This entry determines, by calculations with SevenNet-0 in SevenNet 0.13.0, the share of As replaced by Sb that brings the volume per atom of AlAs (zinc blende) to 24.917 Å³ within 0.300 Å³. Only the settings 0, 25, 50, 75 and 100 % may be used for the runs.

Starting at 100 %, one obtains 30.237 Å³. At the extreme setting used first, the value was too high. This leaves only the settings on one side to be tried. The run at 50 % gives 26.548 Å³.

Linear estimation from the last two runs suggests 28 %. Taking the nearest available setting, 25 %, one obtains 24.953 Å³. This falls within the tolerance of the target, so the search ends.